The aim is to identify, among 13 crystals that contain aluminium, a crystal whose mean nearest-neighbour distance is 1.960 Å within 0.030 Å. Calculations with PBEsol in the unnamed plane-wave code are performed on one candidate at a time. The mean atomic mass of each candidate is already known and is listed in the following table.

| candidate | structure | mean atomic mass (u) |
|---|---|---|
| Al3Ag5 | Cmmm | 77.54 |
| Sc4AlRu3 | Im-3m | 63.75 |
| Al2NiPt | Heusler | 76.93 |
| Al3Ga2InP6 | P31m | 43.42 |
| Ti3Al2RuN2 | P3m1 | 40.83 |
| TiNb2Al | P4/mmm | 65.17 |
| Al4GeSb2Se | I-42m | 62.88 |
| TaNbAl6 | P4/mmm | 54.47 |
| MgAl3B8 | C2/m | 15.98 |
| AlBPN | Pmm2 | 20.69 |
| TaAlPb2O6 | Fm-3m | 71.83 |
| BaAl4 | I4/mmm | 49.05 |
| Al3SbAsP | Cm | 51.43 |

In crystals that contain aluminium, a higher mean atomic mass has usually been associated with a larger mean nearest-neighbour distance. This observation, limited to crystals that contain aluminium, guides the order in which candidates are examined. The initial candidate, Al3Ga2InP6, gives a value of 2.374 Å. As the result is too high, MgAl3B8 is chosen next, its mean atomic mass of 15.98 u being lower. It produces 1.948 Å. At 1.948 Å, the value obtained for MgAl3B8 meets the target, and the search concludes after two runs.